For CdZnS2 (P-4m2), the pressure giving a band gap of 1.437 eV, to within 0.008 eV, was sought through a series of calculations with PBEsol in VASP. The available settings were limited to 0, 1.5, 3 and 4.5 GPa, and no runs were made at other values.

The first run, at 0 GPa, gave 1.375 eV. The first run, at an extreme setting, had fallen short of the target. With only one direction open, 1.5 GPa came next. Its result was 1.433 eV. This met the tolerance, and the search stopped after two runs.